## The maximum gap near the Fermi level of point defects in crystals that contain hafnium: a screening for a specified value

Among 11 point defects in crystals that contain hafnium, a crystal with a maximum gap near the Fermi level of 1.77 eV, within 0.05 eV, is sought. Candidates are calculated one after another with r2SCAN+D3(BJ), using the unnamed plane-wave code. Earlier calculations provide the distance to the site's neighbours for every candidate. These values are given in the following table.

```
candidate,crystal structure,defect,mean distance to neighbours (Å)
HfTiO4,I-4m2,"Pd-doped, cell of 30 atoms",2.01
HfSn3SeS7,R3m,"Sb-doped, cell of 48 atoms",2.62
ZrHf3Se3S5,Cm,"Sc-doped, cell of 24 atoms",2.61
Hf2SeS3,P3m1,"Lu-doped, cell of 24 atoms",2.63
Zr3HfO8,P-4m2,"Nb-doped, cell of 48 atoms",2.00
HfS3,P2_1/m,"Ge-doped, cell of 32 atoms",2.80
ZrHfTiS6,P3m1,"Se-doped, cell of 36 atoms",2.58
Zr2Hf3Se10,P-3m1,"Te-doped, cell of 45 atoms",2.87
HfSnSe2S2,P3m1,"I-doped, cell of 24 atoms",2.96
Hf3Se5S,P3m1,"Br-doped, cell of 36 atoms",2.79
HfSiC2,P3m1,"P-doped, cell of 36 atoms",2.41
```

The choice of the next candidate is guided by earlier results for point defects in crystals that contain hafnium, in which a larger distance to the site's neighbours is mostly accompanied by a smaller maximum gap near the Fermi level. For Lu-doped Hf2SeS3, the first candidate, the result is 0.92 eV. Since the value falls short of the target, the next candidate should have a smaller distance to the site's neighbours. The calculation for P-doped HfSiC2, whose distance to the site's neighbours is 2.41 Å, gives 1.34 eV. To bring the result up, a candidate with a smaller distance to the site's neighbours is needed. The next calculation is for Pd-doped HfTiO4, with a distance to the site's neighbours of 2.01 Å, and gives 1.74 eV. This satisfies the tolerance, so the crystal is the one sought. The search required three runs in total.